The biaxial strain in the (001) plane is varied until the in-plane stress of Sr2Sb2S3O2 (C2/m) comes to 2.596 GPa, within 0.300 GPa. The runs use PBEsol in the unnamed code. The available settings are -2.4, -1.2, +1.2 and +2.4 %, and no others can be run.

The first setting is +1.2 %, and it gives 1.274 GPa.

The current result is too low, and more stretching needs more tensile stress. The search therefore continues with +2.4 %, which gives 2.392 GPa.

That meets the target within the tolerance, so the search finishes with two runs.